Which of 10 crystals of three elements has a maximum zone-centre phonon frequency without LO shift of 179.4 cm⁻¹, within 20.0 cm⁻¹? The maximum zone-centre phonon frequency without LO shift is calculated with PET-OMat-S in UPET, one candidate at a time.

Earlier calculations give the bulk modulus for each candidate, as follows.

\begin{tabular}{lrr}
\hline
candidate & structure & bulk modulus (GPa) \\
\hline
Mn3RuTe8 & R-3 & 95.63 \\
Ag2PdSn & P3m1 & 76.96 \\
GaCo4Ge3 & Pmc2\_1 & 142.20 \\
CrNiGe & P6\_3/mmc & 113.90 \\
SiGe5N8 & I-4 & 193.33 \\
Hf2SiC3 & Cm & 186.15 \\
Cd2PCl & P3m1 & 24.63 \\
Cr2AsP & Pmn2\_1 & 106.15 \\
B5P4N & Cm & 172.45 \\
PdAs2O6 & P-31m & 133.74 \\
\hline
\end{tabular}

Within crystals of three elements, earlier results show bulk modulus and maximum zone-centre phonon frequency without LO shift mostly rising together, a higher bulk modulus with a higher maximum zone-centre phonon frequency without LO shift. This guides the search. First candidate: GaCo4Ge3. Its maximum zone-centre phonon frequency without LO shift comes out as 325.9 cm⁻¹. This is too high, so the next candidate has a lower bulk modulus: CrNiGe, with 113.90 GPa. It gives 293.4 cm⁻¹. The value lies above the target, so Mn3RuTe8 is chosen for its lower bulk modulus, 95.63 GPa. It yields 301.9 cm⁻¹. Contrary to the rule of thumb, the result for Mn3RuTe8 moved away from the target, which shows that bulk modulus is not all that counts. To bring the value down, a lower bulk modulus was needed. Ag2PdSn, at 76.96 GPa, was calculated and returned 184.7 cm⁻¹. The result is within the tolerance. This crystal is the one sought, found after four runs.